Our question: at what biaxial strain in the (100) plane does the volume per atom of TiTaN (P4/nmm) reach 12.628 Å³, within 0.010 Å³? We answer it with PBE calculations in the unnamed plane-wave code. The answer must come from the settings we can actually run. Those are -1, -0.5, 0, +0.5 and +1 %, and only those.

First try: 0 %. This gives 12.749 Å³. Physics tells us that stretching a crystal usually gives it more volume. The value is too high, so we step to -0.5 %. The result is 12.686 Å³. Fit a straight line to the last two points. The target falls at roughly -0.96 %. So we run at -1 %, the nearest setting. We get 12.630 Å³. The result lies within the tolerance. The search is over after three runs.